**CaS (rock salt): heat capacity at 300 K controlled by share of Ca replaced by Pb**

The heat capacity at 300 K of CaS (rock salt) is to be brought to 24.77 J/(K·mol of atoms), within 0.10 J/(K·mol of atoms), by varying the share of Ca replaced by Pb. Each run is a PET-OMAD-S calculation in UPET 0.3.1. Runs are possible only at the following settings: 0, 25, 50, 75 and 100 %.

A first run at 0 % yields 23.39 J/(K·mol of atoms). Since the first run sat at one end of the range and came out too low, only the settings on the opposite side are left. 25 % is next and gives 23.89 J/(K·mol of atoms). Drawing a straight line through the last two results puts the target near 69 %. The run at 75 %, the nearest setting, gives 24.81 J/(K·mol of atoms). This matches the target of 24.77 J/(K·mol of atoms) within the tolerance, so the search ends after three runs.